# Dependence of the mean nearest-neighbour distance of ReW3Se4S4 (P3m1) on the biaxial strain in the (0001) plane and choice of a working point

Target: a mean nearest-neighbour distance of 2.451 Å for ReW3Se4S4 (P3m1), within 0.001 Å, reached by adjusting the biaxial strain in the (0001) plane. Method: PBE+D3(BJ), in GPAW. Calculations are available only at the following settings: -2, -1, 0, +1 and +2 %.

Run 1 is made at 0 %. It gives 2.446 Å. The value so far is too low. Since stretching a crystal usually moves its atoms apart, the next run moves to +1 %, which gives 2.451 Å. The result lies close enough to the target of 2.451 Å, and the search stops after two runs.